The aim is to find the thickness of a film with (100) faces at which the mean nearest-neighbour distance of HfSi (Pnma) reaches 2.5710 Å, within 0.0010 Å. This is determined by calculations with optB88-vdW in CP2K 2026.2. The set of admissible settings is restricted to 3.5, 6.9, 10.4 and 13.8 Å.

A first calculation is carried out at 6.9 Å. It gives 2.5541 Å. The value falls short of the target, but one run alone does not indicate the direction of change. A second calculation at 13.8 Å gives 2.5747 Å. As the values at 6.9 Å and 13.8 Å lie on either side of the target, 10.4 Å is taken as the next setting, with the result 2.5705 Å. The target is met at 10.4 Å, where the value is 2.5705 Å. This concludes the search after three runs.